**Si3GeO8 (Immm): finding the share of Si replaced by Sn that gives a target band gap**

At which share of Si replaced by Sn does the band gap of Si3GeO8 (Immm) come to 0.948 eV, within 0.200 eV? This is determined here by calculations with PBE, carried out in VASP 6.6.1. Only the settings 0, 33.3, 66.7 and 100 % were available for the runs.

The search begins at 33.3 %, with a result of 2.132 eV. The first value lies above the target, but with only one point the direction is unclear. A second run at 100 % gives 0.626 eV. The target lies between the results at 33.3 % and 100 %, so the next run is at 66.7 %, between the two. It gives 1.380 eV. Both neighbouring settings, 66.7 % and 100 %, miss the tolerance, although the target of 0.948 eV lies between their results. The search therefore reports 100 % as the closest, with 0.626 eV. Interpolating linearly between the two results gives an estimate of about 86 %.

The runs discussed above are summarized below, listed in the sequence in which they were made.

| share replaced (%) | band gap (eV) |
|---|---|
| 33.3 | 2.132 |
| 100 | 0.626 |
| 66.7 | 1.380 |